**Thickness of a film with (110) faces and the work function of ScAg (CsCl type)**

Target: a work function of 3.591 eV within 0.004 eV for ScAg (CsCl type). Variable: thickness of a film with (110) faces. Calculations: PBEsol, VASP. Runs can be made only at 7.2, 9.6, 12 and 14.4 Å.

First result, at 9.6 Å, is 3.655 eV. Since the value is too high and one run cannot show the direction, the next run is at 14.4 Å. It gives 3.672 eV. Going the other way, to 7.2 Å: 3.592 eV. The target is 3.591 eV, and this result is within the tolerance. Total: three runs.